**Locating a prescribed effective hole mass within crystals of three elements**

Target: an effective hole mass of 0.8 mₑ, within 0.1 mₑ. Candidates: 11 crystals of three elements. Method: LDA in GPAW, one candidate per run. All calculations start from structures relaxed earlier with r2SCAN.

Known values of the minimum direct gap, from previous calculations, for all candidates:

```json
[
  {"candidate": "CsBaBr3", "structure": "Pnma", "minimum direct gap (eV)": 4.0},
  {"candidate": "ZnSn2O3", "structure": "C2/m", "minimum direct gap (eV)": 1.7},
  {"candidate": "SiSn3O8", "structure": "R-3", "minimum direct gap (eV)": 1.4},
  {"candidate": "Al3Sb2As", "structure": "I-4m2", "minimum direct gap (eV)": 0.9},
  {"candidate": "BaGe2O5", "structure": "P-1", "minimum direct gap (eV)": 2.2},
  {"candidate": "ZnCd3Se4", "structure": "Pm", "minimum direct gap (eV)": 0.4},
  {"candidate": "InAlN2", "structure": "Pca2_1", "minimum direct gap (eV)": 1.6},
  {"candidate": "Ba2CdO3", "structure": "Pnma", "minimum direct gap (eV)": 1.9},
  {"candidate": "Al4SbAs3", "structure": "Amm2", "minimum direct gap (eV)": 0.7},
  {"candidate": "Ga2TeS2", "structure": "I4_1md", "minimum direct gap (eV)": 2.0},
  {"candidate": "Al3SbAs2", "structure": "I-4m2", "minimum direct gap (eV)": 1.0}
]
```

The search is guided by earlier results for crystals of three elements, in which a larger minimum direct gap mostly came with a larger effective hole mass. For Ba2CdO3, the first candidate, the effective hole mass is 1.9 mₑ. Above target, so the next candidate is Al4SbAs3, with a smaller minimum direct gap of 0.7 eV. It gives 0.2 mₑ. Linear estimate from the last two results: a minimum direct gap of about 1.1 eV. The closest remaining candidate is Al3SbAs2, at 1.0 eV. Result: 0.2 mₑ. The value is too low. The candidate ZnSn2O3 has a larger minimum direct gap, 1.7 eV, and its result is 0.8 mₑ. The search ends with this crystal.